Locating a target ionisation energy within a set of sheets that contain gallium

To find a crystal among 9 sheets that contain gallium with an ionisation energy of 6.455 eV (within 0.040 eV), candidates were calculated one after another at the HSE06@PBE level using GPAW. The geometries were taken from earlier relaxations performed with PBE+D3(BJ).

From earlier calculations, the band gap is available for all candidates. These values are listed below.

```
candidate	form	band gap (eV)
Li3AlGa2S6	2 layers	3.31
GaIn3Se3S	single layer	2.38
Ga3In3Te2Se4	single layer	2.18
GaInSeS	turned 180°, Se over a hollow	1.85
AlGaIn2Se6	single layer	1.92
GaS	turned 180°, S over Ga	2.82
GaTe	turned 180°, Te over a hollow	1.36
Ga4TeSe2S	2 layers	2.05
Ga3SeS2	single layer	3.10
```

For sheets that contain gallium, earlier results indicate that the ionisation energy is mostly higher where the band gap is larger. We use this to guide the choice.

We began with Ga3In3Te2Se4, whose ionisation energy comes out as 5.946 eV.

Being too low, this led us to a candidate with a larger band gap, namely GaS (2.82 eV), for which the calculation gives 6.455 eV.

This crystal is therefore the one that was looked for, and the search ends after two runs.